# Searching crystals of the Cu3Au type for a chosen density

The search ran over 8 crystals of the Cu3Au type, looking for a density of 12.4 g/cm³ within 0.4 g/cm³. Candidates were calculated one after another with r2SCAN in VASP.

What we knew going in was the mean atomic mass of each candidate, shown below.

| candidate | mean atomic mass (u) |
|---|---|
| Pd3Ir | 127.87 |
| MgGa3 | 58.37 |
| Rb3Sr | 86.01 |
| Ag3W | 126.86 |
| Cs3Sr | 121.59 |
| K3Sr | 51.23 |
| TaAg3 | 126.14 |
| Sc3Zn | 50.06 |

Among crystals of the Cu3Au type, earlier results showed a higher mean atomic mass mostly going with a higher density, and that guided which candidate we picked.

We started with MgGa3, which gave 5.4 g/cm³.

With the result below the target, we chose Cs3Sr, which had a higher mean atomic mass at 121.59 u, and got 2.1 g/cm³.

The result for Cs3Sr moved away from the target, against the rule of thumb, so mean atomic mass was not all that mattered. We went on with the search. Since the result was below the target, we moved to a higher mean atomic mass and took Pd3Ir (127.87 u), which gave 14.4 g/cm³.

Joining the last two results with a straight line, we put the target at a mean atomic mass of roughly 126.85 u. We took Ag3W, the closest one left at 126.86 u, and got 12.4 g/cm³.

We stopped at Ag3W, with 12.4 g/cm³, close enough to 12.4 g/cm³ and reached after four runs.